Which thickness of a film with (001) faces gives ZrO2 (I4_1/amd) a band gap of 5.59 eV, within 0.02 eV? Runs with HSE06@PBE in GPAW settle it. Structures were relaxed beforehand with PBEsol. Calculations are limited to the settings 5.3, 8, 10.7 and 13.3 Å.

The run at 8 Å comes first and returns 5.26 eV.

The result is below the target, and the direction to move is not yet known. A run at 5.3 Å gives 5.59 eV.

That meets the target 5.59 eV within the tolerance. Search complete after two runs.